**Screening of crystals that contain germanium for a given minimum direct gap**

The question is which of 14 crystals that contain germanium has a minimum direct gap of 3.49 eV, within 0.10 eV. The minimum direct gap is calculated for one candidate at a time with PBEsol in GPAW.

The mean nearest-neighbour distance of each candidate is known from earlier calculations and is listed below.

| candidate | mean nearest-neighbour distance (Å) |
|---|---|
| Si2GeSnO8 (C2/m) | 1.830 |
| Hf2NiPtGe2 (R3m) | 2.533 |
| SiGeSn2O8 (R3m) | 1.717 |
| Si3GeO8 (Pmmm) | 1.793 |
| Ge3SnO8 (P2/m) | 1.916 |
| SiGe5Sn3C9 (P31m) | 1.984 |
| Ge2Se3S (C2) | 2.311 |
| HfSi2GeO8 (Pmmm) | 1.854 |
| Si7Ge (Pm) | 2.355 |
| Ba3GeSe4 (P4/mmm) | 3.051 |
| SiGeO4 (P-6m2) | 1.647 |
| CdCu2GeS4 (Pmn2_1) | 2.294 |
| Si7Ge3 (R3m) | 2.374 |
| SiGe2 (P-3m1) | 2.402 |

Earlier results show a trend for crystals that contain germanium: those with a larger mean nearest-neighbour distance mostly have a smaller minimum direct gap. Candidates are chosen with this in mind. Beginning with Si3GeO8, the calculation yields a minimum direct gap of 3.73 eV. Because the result lies above the target, the choice falls on a crystal with a larger mean nearest-neighbour distance, namely HfSi2GeO8 (1.854 Å). The calculated value is 1.58 eV. As the value is too low, a candidate with a smaller mean nearest-neighbour distance is selected, namely Si2GeSnO8, with 1.830 Å. Its result is 2.51 eV. The search was closed after three runs. The range in which the sought mean nearest-neighbour distance should lie, 1.793 Å to 1.830 Å, was inferred from the accumulated results and the guiding rule. No untried candidate falls within it. The closest result was 3.73 eV, obtained for Si3GeO8.